## Finding the biaxial strain in the (100) plane at which Al2Cu (I4/mcm) reaches a wanted mean nearest-neighbour distance

I search for the biaxial strain in the (100) plane at which the mean nearest-neighbour distance of Al2Cu (I4/mcm) comes to 2.470 Å, accepting a deviation of 0.003 Å. Each run is an r2SCAN+D3(BJ) calculation in the unnamed plane-wave code. Runs are only possible at -2.4, -1.2, 0, +1.2 and +2.4 %.

My first calculation is at 0 %, and the result is 2.489 Å. -2.4 % is the next setting I try, because the value is too high and stretching a crystal usually moves its atoms apart. It yields 2.456 Å.

I draw a straight line through the last two results. It meets the target near -1.4 %, so I run at -1.2 %, the closest setting, and get 2.471 Å. This satisfies the tolerance, so no further run is needed.

For reference, here are all the runs described above, in the order they were carried out.

| strain (%) | mean nearest-neighbour distance (Å) |
|---|---|
| 0 | 2.489 |
| -2.4 | 2.456 |
| -1.2 | 2.471 |